## Pressure and the minimum direct gap of Zr2SiGeO8 (R3m)

This section determines the pressure at which Zr2SiGeO8 (R3m) has a minimum direct gap of 4.747 eV, within 0.008 eV, using PBE in GPAW 26.7.0. At present, runs can be set up at 0, 1.5, 3 and 6 GPa only.

Starting at 0 GPa, the calculation yields 4.588 eV. Because the opening run already used the outermost setting and came out too low, the search could move in one direction only. The next run used 1.5 GPa, with the result 4.637 eV. According to a straight line through the last two runs, about 4.9 GPa should meet the target. The run at 6 GPa, the closest setting, gives 4.742 eV. Since the result falls within the tolerance of the target, the search ends.

All runs described above are listed below in the order in which they were made.

```
pressure (GPa),minimum direct gap (eV)
0,4.588
1.5,4.637
6,4.742
```